# A search among films that contain aluminium for a crystal with a given electron affinity

Among 9 films that contain aluminium, we seek one whose electron affinity equals 4.87 eV within 0.06 eV, evaluating the candidates one after another with LDA in SIESTA 5.4.2. Before these calculations, the structures had been relaxed with PBE. The band gap of each candidate is known from earlier calculations and is listed in the following table.

| candidate | crystal structure | film | band gap (eV) |
|---|---|---|---|
| AlInCu2Se4(11-20) | P-3m1 | 5.9 Å | 1.019 |
| GaAlN2(11-20) | P3m1 | 9.5 Å | 2.268 |
| Al2InSb3(11-20) | P3m1 | 9.0 Å | 0.852 |
| AlIn2AsP2(11-20) | P3m1 | 6.2 Å | 0.619 |
| AlGa2SbAs2(010) | Cm | 6.3 Å | 0.229 |
| ScAlN2(11-20) | P3m1 | 10.0 Å | 2.331 |
| Al2InP2N(11-20) | P3m1 | 3.7 Å | 2.015 |
| Li2AlGaO4(010) | C2/m | 5.8 Å | 3.092 |
| Sc4AlN5(110) | I4/mmm | 6.7 Å | 0.422 |

For films that contain aluminium, earlier results indicate that the electron affinity is mostly smaller where the band gap is larger, and the search made use of this.

Starting with AlIn2AsP2(11-20), the calculated electron affinity is 4.74 eV. To raise the result, we choose a crystal with a smaller band gap, Sc4AlN5(110) at 0.422 eV, which gives 3.27 eV. Against the rule of thumb, the step to Sc4AlN5(110) moved the result away from the target. The band gap is therefore not all that matters, and we carry on. To raise the result, we choose a crystal with a smaller band gap, AlGa2SbAs2(010) at 0.229 eV, which gives 4.87 eV. That places it within the tolerance, and the search concludes after three runs.